Question: at which biaxial strain in the (001) plane does the band gap of ScAlGaInO6 (Cm) reach 3.48 eV, within 0.04 eV? Answered with r2SCAN calculations in GPAW. Geometry relaxation was done separately, with PBEsol. Only the settings -1.2, 0, +1.2 and +2.4 % are open for runs.

First run at 0 %: 3.57 eV. Above target. To find the direction, a second run at -1.2 %: 3.66 eV.

The last two points put the target near +1.2 % on a straight line. Run at +1.2 %, the nearest available, gives 3.37 eV. The search ends without a match. 0 % and +1.2 % are neighbours among the available settings, and their results bracket 3.48 eV without either falling within the tolerance. Closest is 0 %, with 3.57 eV. Linear interpolation puts the target at about +0.5 %.